### Finding the pressure that gives WMoTe4 (P-6m2) a chosen volume per atom

Let me now determine at which pressure the volume per atom of WMoTe4 (P-6m2) equals 23.8 Å³ to within 0.1 Å³. I calculate it with rev-vdW-DF2, running Quantum ESPRESSO. The runs I have available cover 0, 1, 2 and 4 GPa and nothing in between.

Starting at 1 GPa, I find 25.0 Å³. So far the result is too high, and I know that pressure lowers the volume per atom. That points me to 2 GPa. It gives 24.5 Å³.

A linear estimate based on the last two runs points to about 3.4 GPa. At 4 GPa, the nearest available setting, the result is 23.7 Å³. This is near enough to 23.8 Å³, and the search is finished.